# Which of the crystals that contain oxygen has the wanted density

The question is which of 11 crystals that contain oxygen reaches a density of 6.23 g/cm³ within 0.30 g/cm³. Each candidate gets its own optB86b-vdW calculation in VASP. For each candidate the table gives the known mean atomic mass.

| candidate | structure | mean atomic mass (u) |
|---|---|---|
| SiO2 | P6_222 | 20.0 |
| HfSnO4 | I4_1/a | 60.2 |
| Ga3In3WO12 | R3 | 48.9 |
| H10C15O2 | P-1 | 8.2 |
| SrCaO4 | I422 | 31.9 |
| WSO | Cmmm | 77.3 |
| AlInO3 | cubic perovskite | 38.0 |
| SrCd3O4 | Pm-3m | 61.1 |
| ZnPtSeO | R3m | 88.9 |
| SrZrO3 | cubic perovskite | 45.4 |
| HfSiO4 | F-43m | 45.1 |

In earlier results for crystals that contain oxygen, the mean atomic mass and the density mostly rise together, with a higher mean atomic mass usually meaning a higher density. This guides my choice.

Starting with WSO, I obtain a density of 8.94 g/cm³. To bring the value down I go to a lower mean atomic mass: Ga3In3WO12 at 48.9 u gives 7.06 g/cm³. The last two results define a straight line that reaches the target at a mean atomic mass of about 36.4 u. Of the candidates not yet calculated, AlInO3 (38.0 u) is closest, and its result is 6.25 g/cm³. This crystal meets the target within the tolerance, and I stopped after three runs.